# Finding the pressure for a target band gap in AlIn2AsP2 (P3m1)

At which pressure does the band gap of AlIn2AsP2 (P3m1) come to 0.833 eV, within 0.009 eV? This is answered with calculations in Quantum ESPRESSO 7.5, using PBE. The available settings are limited to 0, 0.5, 1 and 2 GPa.

The first setting tried is 0 GPa. The calculation gives 0.806 eV.
The first run was made at a setting at one end of the range, and its value was too low, so only settings on one side remain. The next run therefore uses 0.5 GPa, which gives 0.852 eV.
Between 0 GPa and 0.5 GPa the result passes the target of 0.833 eV. Neither of these neighbouring settings lands within the tolerance. There is no further setting between them. The closest is 0.5 GPa, giving 0.852 eV. Linear interpolation places the target at about 0.29 GPa.